Choice of a crystal with a prescribed ionisation energy from films with (10-10) faces

The question here is which of 14 films with (10-10) faces has an ionisation energy of 7.0 eV, within 0.2 eV. I calculated the ionisation energy for one candidate at a time with PBE0@PBE in GPAW. All structures had first been relaxed using PBEsol.

For each candidate, the band gap was already available from earlier calculations. These values are as follows.

```
candidate	crystal structure	film	band gap (eV)
Mg6Te5Se(10-10)	P-3m1	7.1 Å	2.4
AlN(10-10)	wurtzite	10.8 Å	4.7
NaS(10-10)	P-62m	11.0 Å	2.2
KMgSb(10-10)	P6_3mc	4.2 Å	2.2
Ca2PbF6(10-10)	P-3m1	10.3 Å	6.8
CdS(10-10)	wurtzite	3.6 Å	3.7
GaP(10-10)	wurtzite	13.3 Å	2.7
SnO2(10-10)	P3_121	10.6 Å	3.6
Cd4TeSe3(10-10)	–	15 Å, Te at the surface	2.0
AlSb(10-10)	wurtzite	7.5 Å	2.4
K2Sn2SbAs(10-10)	–	7 Å, Sb at the surface	1.4
GaN(10-10)	wurtzite	5.5 Å	3.8
Zn2SeS(10-10)	P6_3mc	6.7 Å	3.6
AlP(10-10)	wurtzite	10.0 Å	3.2
```

Earlier results for films with (10-10) faces show that those with a larger band gap mostly have a higher ionisation energy, and I used this to guide the choice.

1. A first calculation for K2Sn2SbAs(10-10) gave 4.0 eV.
2. As the result was below the target, the next candidate needed a larger band gap. GaN(10-10), with 3.8 eV, gave 7.0 eV.

This crystal is the one that was sought, and the search ended after two runs.